At which biaxial strain in the (001) plane does the density of AlPO4 (I-4) reach 2.12 g/cm³, within 0.01 g/cm³? We answer this with PBEsol calculations in the unnamed plane-wave code. The settings you can choose from are -2, -1, 0, +1 and +2 %, and nothing in between can be run.

We start at 0 % and get 2.16 g/cm³. We move to +2 %, since the value so far is too high and stretching a crystal usually lowers its density. This run gives 2.09 g/cm³.

The linear estimate from the last two runs is about +1.1 %. Of the available settings, +1 % is nearest. It gives 2.12 g/cm³. The result is within the tolerance, and the search is finished after three runs.